Picking one of the crystals that contain gallium by its formation energy

Here we ask which of 8 crystals that contain gallium comes within 0.010 eV/atom of a formation energy of -0.106 eV/atom. Calculations with PBEsol in VASP 6.6.1 are run for one candidate after another.

Earlier calculations give us a starting point: the volume per atom of each candidate, shown in the table below.

```
candidate          volume per atom (Å³)
Ga5SbAs4 (Imm2)                   23.78
AlGa2InP4 (I-42m)                 21.40
GaAlSb2 (P-4m2)                   28.95
ScGaCu2O4 (P312)                  11.79
AlGa3Sb4 (Amm2)                   28.74
Ga4In2As5P (Cm)                   23.97
GaIn2 (I4/mmm)                    22.96
Ga2In5As6P (R3m)                  26.25
```

Earlier results show that, for crystals that contain gallium, the formation energy is mostly higher where the volume per atom is larger. This is the rule we use to pick candidates.

We begin with ScGaCu2O4, which gives -1.891 eV/atom. The result is below the target. We therefore move to a larger volume per atom and try AlGa3Sb4 (28.74 Å³), which gives -0.109 eV/atom. That makes this crystal the one we wanted, and the search is done.